## Basal-plane Drude plasma energy of crystals that contain copper: search for a target value

This section searches 10 crystals that contain copper for a basal-plane Drude plasma energy of 6.4 eV, within 0.1 eV. Calculations are done individually with the unnamed plane-wave code, using PBEsol.

Values of Fermi velocity for each candidate, from earlier calculations, are listed below.

\begin{tabular}{lrr}
\hline
candidate & structure & mean Fermi velocity (×10⁵ m/s) \\
\hline
CuPt & R-3m & 7.397 \\
Cu2AgIr & I-4m2 & 2.612 \\
CuAg2Ru & P3m1 & 4.014 \\
NiCu2Pt & I4/mmm & 3.157 \\
CuPd2 & I4/mmm & 3.109 \\
AlNiCu & P3m1 & 4.927 \\
AlCu & P4/mmm & 9.039 \\
CuAg2 & I4/mmm & 10.578 \\
CuRuW2 & I4/mmm & 3.406 \\
Cu3Ag & I4/mmm & 10.934 \\
\hline
\end{tabular}

Among crystals that contain copper, a higher Fermi velocity has mostly been found together with a higher basal-plane Drude plasma energy in earlier results. This trend is used to select candidates.

The search starts with AlCu, which gives 7.4 eV.

Too high. Moving to a lower Fermi velocity, the next run is CuPt (Fermi velocity 7.397 ×10⁵ m/s), with a result of 7.9 eV.

For CuPt, the value shifted in the wrong direction. The Fermi velocity therefore does not determine the result alone, and further candidates are needed. Since the value is above the target, CuAg2Ru is chosen next for its lower Fermi velocity of 4.014 ×10⁵ m/s. It yields 6.4 eV.

This is the required crystal. The search is complete after three runs.